This section determines the biaxial strain in the (001) plane required for SnSiO4 (Cmmm) to reach a volume per atom of 9.53 Å³ within 0.03 Å³. All runs were performed in the unnamed code at the r2SCAN level. Of all conceivable settings, runs are possible only at -3, -2, -1 and 0 %.

The first setting tested was -2 %, giving 9.60 Å³.

As the result is too high and stretching a crystal usually gives it more volume, the search was moved accordingly. With -3 %, 9.47 Å³ was obtained.

Neither -3 % nor -2 % gives a result within the tolerance of the target, although 9.53 Å³ lies between the two. No further settings are available between them. The best result is 9.47 Å³, obtained with -3 %, and the target corresponds to about -2.5 % on a straight line between the two results.